Task: find the shear strain between [110] and [001] that gave CdTe (zinc blende) a band gap of 0.731 eV, to within 0.008 eV. The calculations were done with PBE+D3(BJ) in GPAW. Calculations were limited to the settings 0, +1.5, +3 and +4.5 %.

Starting at 0 %, we found 0.749 eV.

With the first run at the end of the available range and its result too high, every remaining candidate lay on one side. We took +3 % next and obtained 0.669 eV.

Since the results at 0 % and +3 % bracketed the target, we tried +1.5 %, which lies between them, and obtained 0.710 eV.

The runs for 0 % and +1.5 %, neighbours among the available settings, lay on either side of 0.731 eV. Both were outside the tolerance, so no setting was found. The nearer result was 0.749 eV for 0 %. Along a straight line between the two results, the target would have been reached at about +0.7 %.